This section reports on a search for the pressure at which Si (Ia-3) attains a mean nearest-neighbour distance of 2.3367 Å, with a tolerance of 0.0008 Å. All runs use SCC-DFTB in DFTB+ 25.1. The available settings are limited to 0, 1.5, 3 and 4.5 GPa, and calculations at intermediate values are not possible.

The initial run was made at 0 GPa and produced 2.3392 Å. The value obtained so far is too high. Since pressure usually brings the atoms closer together, the next run was made at 1.5 GPa, which gives 2.3351 Å. No setting meets the tolerance. The neighbouring settings 0 GPa and 1.5 GPa give results on either side of the target of 2.3367 Å, but neither lies close enough to it. The closer of the two is 1.5 GPa, at 2.3351 Å. Linear interpolation between the two results places the target at approximately 0.9 GPa.